Strain normal to the plane of Li3V3SeS5 (Cm) as a function of biaxial strain in the (001) plane

The search described here concerns the biaxial strain in the (001) plane at which the strain normal to the plane of Li3V3SeS5 (Cm) attains 0.61 %, allowing a deviation of 0.10 %. It relies on calculations with PET-OMAD-S, run in UPET. Only the settings -1.5, -0.75, +0.75 and +1.5 % are accessible to calculation.

The search begins at +1.5 %, where the result is -1.28 %. It is known that a crystal that is stretched in a plane usually gets thinner across it. As the value at this stage is too low, the search proceeds to +0.75 %, which gives -0.64 %. Drawing a straight line through the two most recent runs gives an estimate of about -0.71 %. Of the available settings, -0.75 % lies nearest, and the run there gives 0.62 %. With this result the target of 0.61 % is met within the tolerance, and the search is complete.